The biaxial strain in the (001) plane at which the strain normal to the plane of In2SiGeO7 (Cm) reaches 1.205 %, within 0.200 %, was determined from SevenNet-0 calculations performed with SevenNet. No runs are possible at settings other than -2, -1, +1 and +2 %.

A first run at +2 % gave −2.227 %. The value obtained so far was too low. Since a crystal that is stretched in a plane usually gets thinner across it, the search moved to −1 %, which gave 1.110 %. This result agrees with the target within the tolerance, so that no further runs were required.